## Selecting crystals of three elements by Young's modulus

Calculations with PBEsol in Quantum ESPRESSO, done one candidate at a time, are used to find which of 10 crystals of three elements has a Young's modulus of 58.2 GPa within 10.0 GPa. Below, the volume per atom of each candidate is given as found in earlier calculations.

| candidate | structure | volume per atom (Å³) |
|---|---|---|
| In6Sb5P | Pmm2 | 32.8 |
| Na3LiI4 | P-43m | 40.6 |
| Y3Mg2Tl | P-3m1 | 26.1 |
| LiNi2Si | Heusler | 10.3 |
| Cs2PtH6 | Fm-3m | 19.2 |
| Ni3IrSi8 | Pm-3m | 13.5 |
| CsKS | half-Heusler | 38.2 |
| AlGa2N3 | I-4m2 | 11.1 |
| YAsO3 | R3m | 17.1 |
| Si4PbC5 | I-4 | 11.5 |

Earlier results for crystals of three elements show that those with a larger volume per atom mostly have a lower Young's modulus. This guides the choice among the candidates. Starting with AlGa2N3 gives 275.9 GPa. Since the result exceeds the target, In6Sb5P follows, its volume per atom being larger at 32.8 Å³. The result is 55.9 GPa. Here the crystal that was looked for is found, and no further candidates are needed.